Si3Ge (Fmm2): setting the mean nearest-neighbour distance by biaxial strain in the (100) plane

The question is which biaxial strain in the (100) plane brings the mean nearest-neighbour distance of Si3Ge (Fmm2) to 2.348 Å, within 0.001 Å. Calculations with Tersoff in LAMMPS answer it. The set of possible settings is limited to -2, -1, 0, +1 and +2 %.

The first run, at 0 %, gives 2.359 Å. The value so far is too high. It is known that stretching a crystal usually moves its atoms apart. This points to −1 %. The run there gave 2.353 Å. A straight line through the last two results points to roughly −1.8 %. The next run uses −2 %, the nearest setting. It yields 2.348 Å. The value falls inside the tolerance. The search took three runs in all.